Search among crystals that contain carbon for a wanted mean nearest-neighbour distance

Among 14 crystals that contain carbon, we looked for a crystal with a mean nearest-neighbour distance of 1.948 Å, within 0.030 Å. Each candidate was calculated separately with PET-OMAD-S in UPET 0.3.1.

The table below gives the mean atomic mass of every candidate, which was known beforehand.

```
candidate  structure  mean atomic mass (u)
VC          P6_3/mmc                  31.5
CaCN2           R-3m                  20.0
Hf4CN3          C2/m                  96.0
SiC             R-3m                  20.0
Nb5V2C3N4       Imm2                  47.0
HfNbC            R3m                  94.5
HfSi3C4         P3m1                  38.8
HfTiSiC       Pmn2_1                  66.6
Nb2C           Fd-3m                  65.9
MgC2          I4/mmm                  16.1
Hf4CN2         I-4m2                 107.7
HfNb2CN2        P3m1                  67.4
HfTaCN        Pmn2_1                  96.4
ZrTaCN        P4/mmm                  74.5
```

For crystals that contain carbon, earlier results had shown that the mean atomic mass and the mean nearest-neighbour distance mostly rose together, with a higher mean atomic mass giving a larger mean nearest-neighbour distance. We relied on this when choosing.

The first candidate was Hf4CN3, whose mean nearest-neighbour distance came out at 2.247 Å. The result was above the target, and we moved to a lower mean atomic mass with Nb2C (65.9 u), which gave 2.169 Å. That was too high, so a crystal with a lower mean atomic mass came next: HfSi3C4, whose mean atomic mass was 38.8 u. It gave 1.932 Å. This crystal met the requirement, and no further candidates were checked.